### Finding a wanted formation energy among crystals of space group I-42m

The search covers 10 crystals of space group I-42m, with the goal of a formation energy of -3.6341 eV/atom to within 0.0500 eV/atom. Candidates are calculated one by one with PBEsol as implemented in VASP.

The following table summarizes the mean nearest-neighbour distance of the candidates, as obtained in earlier calculations.

| candidate | mean nearest-neighbour distance (Å) |
|---|---|
| TiZnCu2Se4 | 2.40 |
| Zr3TiS8 | 2.43 |
| K2GaInSe4 | 2.70 |
| InAgHg2Te4 | 2.77 |
| CdCu2PbTe4 | 2.63 |
| CaCu2SnSe4 | 2.49 |
| Mg2AlAuTe4 | 2.68 |
| Cu2AgSbS4 | 2.32 |
| ZrHf3O8 | 2.06 |
| In2Ag7Au5Sn2 | 2.92 |

Among crystals of space group I-42m, a larger mean nearest-neighbour distance has mostly gone with a higher formation energy in earlier results, and the search makes use of this. The first calculation is made for Mg2AlAuTe4 and yields -0.5154 eV/atom. Since the result is above the target, a crystal with a smaller mean nearest-neighbour distance is chosen next. This is ZrHf3O8, whose mean nearest-neighbour distance is 2.06 Å, and its result is -3.6168 eV/atom. This crystal meets the target of -3.6341 eV/atom within the tolerance, and the search ends after two runs.